Among 9 crystals of space group P-6m2 that contain selenium, we want one whose formation energy is -0.18 eV/atom, within 0.02 eV/atom. The formation energy is calculated for each candidate in turn, with r2SCAN+rVV10 in VASP. We already have the volume per atom of every candidate from earlier calculations. The table sums it up.

```
candidate  volume per atom (Å³)
CdPbSe2                   34.69
NbW3Se8                   21.10
GeSnTeSe                  34.32
W3MoSe8                   20.77
HgPbSe2                   35.64
HgSnSe2                   34.94
MgSnTeSe                  35.41
WMoSe4                    20.69
ZrMoSe4                   23.04
```

Within crystals of space group P-6m2 that contain selenium, the formation energy is mostly higher when the volume per atom is larger, based on earlier results. We lean on that here. Our first run is on MgSnTeSe, which gives -0.46 eV/atom. Below target, so on to HgPbSe2, where the volume per atom is larger (35.64 Å³). It gives -0.18 eV/atom. Done. HgPbSe2 gives -0.18 eV/atom, close enough to -0.18 eV/atom, and it took two runs.